We search 9 films with (11-20) faces for one with an ionisation energy of 5.507 eV to within 0.090 eV, running PBEsol calculations in CP2K one candidate at a time. We took structures that had already been relaxed with LDA.

Earlier calculations give the band gap of each candidate, listed below.

```
candidate          crystal structure   film  band gap (eV)
Al2Ga2As3P(11-20)                R3m  9.8 Å            0.7
Sr2CaF6(11-20)                 P-3m1  3.9 Å            6.1
YScAlN3(11-20)                  P3m1  9.5 Å            0.9
AlGa4P5(11-20)                   R3m  7.6 Å            1.1
Al3GaAsP3(11-20)                 R3m  3.9 Å            2.0
Pb3TeSeS(11-20)                 P3m1  4.3 Å            1.5
LiNbO3(11-20)                    R3c  7.6 Å            2.7
InBP2(11-20)                     R3m  7.2 Å            0.5
InGaZnO4(11-20)                  R3m  4.9 Å            1.1
```

In earlier results for films with (11-20) faces, band gap and ionisation energy mostly rise together: a larger band gap tends to mean a higher ionisation energy.

1. The first candidate is InBP2(11-20), with an ionisation energy of 5.050 eV.
2. The value falls short, so we look for a larger band gap. AlGa4P5(11-20) has 1.1 eV and gives 5.494 eV.

With this result within the tolerance, we have found our crystal after two runs in total.